We have been determining, by calculation with MACE-MPA-0+D3(BJ) in MACE, which biaxial strain in the (0001) plane gives Mo2SeS3 (P-3m1) a volume per atom of 18.6 Å³ to within 0.1 Å³. The set of settings we were able to run comprises 0, +1, +2 and +3 % and nothing else.

Our starting point was +3 %, where the calculation gave 19.2 Å³.
Since stretching a crystal usually gives it more volume, and the value found so far was too high, the search shifted to +2 %, where the result was 18.9 Å³.
The last two runs, joined by a straight line, point to about +1.0 %. At +1 %, the nearest setting we could use, the calculation gave 18.6 Å³.
The result matches the target of 18.6 Å³ within the tolerance, and with three runs made the search was finished.